For SiGe2Sn (P31m), the biaxial strain in the (0001) plane giving a density of 4.913 g/cm³ within 0.020 g/cm³ is sought by calculation (PET-OMat-S, UPET 0.3.1). Only the following settings are open for runs: -3, -1.5, 0, +1.5 and +3 %.

Run 1, at 0 %, gives 4.672 g/cm³. Value too low at this point. Because stretching a crystal usually lowers its density, the correction points toward -3 %. Run at -3 %: 4.907 g/cm³. The target was 4.913 g/cm³, and this result is within tolerance. Done.